Selecting from crystals that contain silver for a required entropy at 298 K

The question here is which of 12 crystals that contain silver has an entropy at 298 K of 45 J/(K·mol of atoms), within 1 J/(K·mol of atoms). We calculate the entropy at 298 K for one candidate at a time, using PBEsol in VASP. The table below lists the mean atomic mass of each candidate, which is already known.

```
candidate,structure,mean atomic mass (u)
YInAg2,Heusler,104.9
TlAgS,Pnma,114.8
MgCdAg2,Heusler,88.1
AgPt,P4/mmm,151.5
MgZnAg2,Heusler,76.4
Ag3Pb,Cu3Au type,132.7
In2CuAgTe4,I-4,113.9
AgInTe2,R-3m,119.5
K2AgP,Cmcm,54.3
InAgAu,half-Heusler,139.9
Al2CuAg,R3m,56.3
LiMg2Ag3,P-3m1,63.2
```

To choose among the candidates, we relied on a trend seen in earlier results for crystals that contain silver: a higher mean atomic mass mostly comes with a higher entropy at 298 K.

Our first candidate, K2AgP, gives an entropy at 298 K of 41 J/(K·mol of atoms). Too low, so we move to a higher mean atomic mass. The candidate MgZnAg2 has 76.4 u and gives 40 J/(K·mol of atoms). Against expectation, MgZnAg2 took us further from the target. The mean atomic mass is clearly not the only factor, so we keep searching. To bring the value up, we take In2CuAgTe4, which has a higher mean atomic mass (113.9 u). This gives 45 J/(K·mol of atoms). Since this crystal meets the target, we stop here.